# Finding the biaxial strain in the (110) plane that gives BaTiO3 (cubic perovskite) a target in-plane stress

For BaTiO3 (cubic perovskite) we ask which biaxial strain in the (110) plane gives an in-plane stress of -5.003 GPa within 0.900 GPa. The answer comes from a series of CHGNet 0.3.0 calculations carried out in the chgnet package. Only -3, -1.5, +1.5 and +3 % can be chosen as settings for a run.

Our first calculation is at +1.5 %. It gives 4.378 GPa. So far the result is too high. We know that more stretching needs more tensile stress, and this tells us which side to move to. The next setting is -3 %, and it gives -10.291 GPa.

Fitting a straight line through the last two results gives about -1.4 %. The next run is at -1.5 %, as close as we can get, and it gives -4.827 GPa. This is close enough to -5.003 GPa, so the search is complete after three runs.